A target Young's modulus among crystals of space group Cm that contain phosphorus

Target: a Young's modulus of 90 GPa, within 1 GPa, among 14 crystals of space group Cm that contain phosphorus. Each candidate is calculated in turn using PBEsol in GPAW 26.7.0. Earlier calculations supply the volume per atom for the candidates, tabulated here.

| candidate | volume per atom (Å³) |
|---|---|
| Al2InAsP2 | 22.76 |
| AlIn2Sb2P | 29.16 |
| Al6Sb3AsP2 | 25.00 |
| Al6AsP5 | 20.91 |
| Al4AsP3 | 21.10 |
| In4AsP3 | 25.92 |
| Zn3Al3As2PS3 | 20.67 |
| In6AsP5 | 25.71 |
| TaNbP4 | 15.61 |
| Zn3Al3AsP2S3 | 20.25 |
| Al6As5P | 22.53 |
| Al6Sb3As2P | 25.47 |
| Al2InBiP2 | 25.25 |
| Al2InSbP2 | 24.55 |

Earlier results suggest that, within crystals of space group Cm that contain phosphorus, the Young's modulus is mostly lower where the volume per atom is larger. This informs the next choice.

The search starts with TaNbP4, which gives 282 GPa.

The last result is too high, so a crystal with a larger volume per atom comes next: AlIn2Sb2P, at 29.16 Å³. It gives 70 GPa.

The result falls short, so a smaller volume per atom is tried: In4AsP3, at 25.92 Å³, gives 79 GPa.

A straight line through the last two results puts the target at a volume per atom of about 21.96 Å³. Of those left, Al6As5P comes nearest (22.53 Å³) and gives 102 GPa.

Drawing a straight line through the last two points gives a volume per atom of roughly 24.30 Å³. Nearest among the rest is Al2InSbP2 (24.55 Å³), yielding 90 GPa.

The search ends with this crystal, which meets the target after five runs.